This page tracks a search among 11 crystals of three elements. The goal is a band gap of 3.72 eV, give or take 0.20 eV. Candidates are calculated one by one with SCAN in GPAW 26.7.0. Structure relaxation was done separately, with PBEsol.

The mean atomic mass is already known for every candidate. It is listed below.

```
candidate	structure	mean atomic mass (u)
Cu2ICl	P-4m2	72.4
ZnCdO2	P-4m2	52.4
Cd2TeSe	Pmc2_1	107.8
AlGaO3	R3c	28.9
Ni4Si3Ge	R3	49.0
NbCoSn	half-Heusler	90.2
Al5InP6	Cm	36.3
LiAlO2	P6_3/mmc	16.5
GaIn2As3	P-3m1	87.4
TaNbC2	R-3m	74.5
MgZnO2	Pmn2_1	30.4
```

Earlier results for crystals of three elements show a trend. Those with a higher mean atomic mass mostly have a smaller band gap. We use this to guide the choice.

Candidate 1 is Cu2ICl. It gives 1.13 eV.

Since the value is too low, we look for a lower mean atomic mass. AlGaO3 has 28.9 u. It gives 4.60 eV.

A linear estimate from the last two points suggests a mean atomic mass near 39.9 u. The closest remaining crystal is Al5InP6, at 36.3 u. The result is 1.90 eV.

A straight line through the last two points hits the target near a mean atomic mass of 31.3 u. The best remaining match is MgZnO2, at 30.4 u. Its result is 2.32 eV.

After four runs, the search ends without a match. The results point to a mean atomic mass between 28.9 u and 30.4 u for the wanted crystal. No candidate left to try has a mean atomic mass in that window. The nearest value came from AlGaO3, with 4.60 eV.